Target: a density of 9.89 g/cm³ for Co7Mo6 (R-3m), within 0.02 g/cm³. Parameter: biaxial strain in the (0001) plane. Method: SevenNet-l3i5 in SevenNet. Runs are limited to -0.8, 0, +0.8 and +1.6 %.

Run 1 at +1.6 % gives 9.68 g/cm³. Given that the present value is too low and that stretching a crystal usually lowers its density, the appropriate next setting is +0.8 %. It gives 9.78 g/cm³.

The linear estimate is -0.08 %. The next run is therefore at 0 %, and it gives 9.88 g/cm³. The result is within the tolerance, so no further runs are needed. Total: three runs.